Target: a volume per atom of 11.433 Å³ for V2SiS2N2 (P-6m2), within 0.020 Å³. The setting to vary is the biaxial strain in the (0001) plane. All runs use MACE-MPA-0 in MACE. The search is limited to -2.4, -1.6, -0.8 and 0 %. Runs cannot be made at any other setting.

A first calculation at -0.8 % gives 11.562 Å³. So far the result is too high. Since stretching a crystal usually gives it more volume, the search moves to -2.4 %. That run gives 11.303 Å³. A straight line through the last two runs reaches the target at about -1.60 %. The nearest available setting is -1.6 %. It gives 11.429 Å³. This is within the tolerance. The search ends.